# Finding the biaxial strain in the (0001) plane that gives CdZnS2 (P3m1) a chosen strain normal to the plane

The question here is which biaxial strain in the (0001) plane brings the strain normal to the plane of CdZnS2 (P3m1) to 1.88 %, with a tolerance of 0.20 %. The runs were done with Stillinger-Weber in LAMMPS 22 Jul 2025. Keep in mind that runs can be done only at -2.4, -1.2, +1.2 and +2.4 %.

The search begins with a run at −1.2 %, which gives 0.90 %.

So far the result is too low, and a crystal that is stretched in a plane usually gets thinner across it. That points to −2.4 % as the next setting. It gives 1.79 %.

This is within the tolerance, so the search ends here.